Which of 10 crystals that contain gallium has an elastic constant C11 of 123.5 GPa, within 9.0 GPa? The elastic constant C11 is calculated with PET-MAD-S 1.6 in UPET, one candidate at a time.

For each candidate, the formation energy from earlier calculations is as follows.

| candidate | formation energy (eV/atom) |
|---|---|
| Al3Ga4As4P3 (R3m) | -0.5477 |
| Ga5Sb4P (I-4) | -0.2685 |
| Ga5As2P2N (R3m) | -0.3319 |
| AlGa2In3P6 (P3m1) | -0.4409 |
| Al2Ga3BiN6 (P3m1) | -0.6544 |
| AlGa4BiN6 (P3m1) | -0.4937 |
| KGaHg2 (F-43m) | -0.0103 |
| AlGa3In2Sb6 (P3m1) | -0.2127 |
| Ga4Sb3As (P-43m) | -0.2698 |
| AlGa2As2P (P3m1) | -0.5308 |

Earlier results for crystals that contain gallium show that those with a higher formation energy mostly have a lower elastic constant C11. This guides the choice here.

For AlGa2As2P, the first candidate, the result is 133.9 GPa. That is too high, so a crystal with a higher formation energy is next: AlGa4BiN6, at -0.4937 eV/atom. It gives 311.1 GPa. AlGa4BiN6 goes the wrong way despite its formation energy. Other factors count too, and the search continues. Because the last result is too high, we move to AlGa3In2Sb6, whose formation energy of -0.2127 eV/atom is higher. The calculation yields 83.1 GPa. Joining the last two results by a straight line points to a formation energy of about -0.2625 eV/atom. Among the rest, Ga5Sb4P, at -0.2685 eV/atom, is closest. Its result is 91.8 GPa. A straight line through the last two results puts the target at a formation energy of about -0.4718 eV/atom. Of those left, AlGa2In3P6 comes nearest (-0.4409 eV/atom) and gives 125.6 GPa. AlGa2In3P6 meets the target with 125.6 GPa, after five runs.